For TiO2 (Pbca), the share of Ti replaced by V giving a net spin moment per atom of 0.327 μB within 0.010 μB is searched for, using BEEF-vdW as implemented in VASP. Prior to these calculations, the structures were relaxed with r2SCAN. The settings considered here are restricted to 37.5, 50, 87.5 and 100 %.

The search is begun at 37.5 %, where 0.125 μB is found.

The first calculation used the setting at one end of the range and gave a value below the target. The search was accordingly restricted to the remaining side, where 50 % yielded 0.167 μB.

A linear estimate from the last two runs places the target near 98 %. The closest setting available is 100 %, and it yields 0.333 μB.

This lies within the tolerance, and the search was concluded after three runs.

All runs described above are listed in the table below in the order in which they were performed.

<table>
<tr><th>share replaced (%)</th><th>net moment per atom (μB)</th></tr>
<tr><td>37.5</td><td>0.125</td></tr>
<tr><td>50</td><td>0.167</td></tr>
<tr><td>100</td><td>0.333</td></tr>
</table>